Target: a formation energy of 1.02 eV/atom, with a tolerance of 0.20 eV/atom. Candidates: 13 crystals that contain lead. Each is calculated in turn with PBEsol in SIESTA 5.4.2. The mean atomic masses of all candidates are available beforehand and listed here:

| candidate | mean atomic mass (u) |
|---|---|
| Cd2Sn5PbTe6Se2 (Fmmm) | 122 |
| GePb2C (Pmn2_1) | 125 |
| HgPb3Te3Se (P4/mmm) | 160 |
| BaZrHfPbO6 (Pmmm) | 71 |
| Zr2SnPb3O9 (Cm) | 71 |
| Ru2SnPb3O9 (P4/mmm) | 72 |
| Zn4PbS5 (R3m) | 63 |
| Zr2Pb3O7 (I4/mmm) | 76 |
| SiPb2C (P-4m2) | 114 |
| CaPt6PbO8 (Pm-3) | 97 |
| PbSbAsO6 (P-31c) | 56 |
| SrTi2PbO6 (Fm-3m) | 49 |
| SrCu4PbO4 (I-4m2) | 61 |

Earlier results for crystals that contain lead show that those with a higher mean atomic mass mostly have a higher formation energy. We use this to guide the choice.

First up is Ru2SnPb3O9, which gives -1.17 eV/atom. The result is below the target, which points to a crystal with a higher mean atomic mass. For GePb2C, with a mean atomic mass of 125 u, the value obtained is 0.99 eV/atom. The value is within the tolerance, so the search ends with this crystal after two runs.